The aim is to find the pressure that brings the minimum direct gap of ZrHf3O8 (R-3m) to 3.715 eV, with a tolerance of 0.008 eV. Runs were done with PBEsol in VASP. The available settings are limited to 0, 5, 10 and 15 GPa.

Starting at 10 GPa, the result is 3.768 eV. Too high a value is obtained. To find the direction, a further run was made at 15 GPa, with a result of 3.816 eV. A linear estimate from the last two runs puts the target at about 4.5 GPa. The closest setting available, 5 GPa, was used and gives 3.717 eV. That lies within the tolerance, and no further runs were needed.